This study searches for the biaxial strain in the (0001) plane that brings the density of LiNbO2 (P6_3/mmc) to 5.482 g/cm³, to within 0.009 g/cm³, using MACE-MPA-0 calculations in MACE. Only the settings -1, -0.5, 0, +0.5 and +1 % were available for the runs.

The first run, at -0.5 %, gives 5.436 g/cm³. At this point the result is too low. It is known that stretching a crystal usually lowers its density. This points the search toward -1 %, where the value is 5.483 g/cm³. That value is close enough to the target of 5.482 g/cm³, and no further runs are needed. An interpolation between the calculated points places the exact value of 5.482 g/cm³ at about -0.989 %.